The target is a lattice parameter a of 3.37 Å for WMo3Te3Se5 (P3m1), within 0.01 Å. The setting to vary is pressure. Each run uses rev-vdW-DF2 in VASP 6.6.1. The settings at which a calculation may be performed are restricted to 0, 2, 4 and 8 GPa.

Start at 0 GPa. The result is 3.39 Å.

So far the result was too high. It is known that pressure usually shortens the lattice parameters. That pointed to 2 GPa as the next setting. The run gave 3.36 Å. The target is 3.37 Å, and this is within the tolerance. We stop here.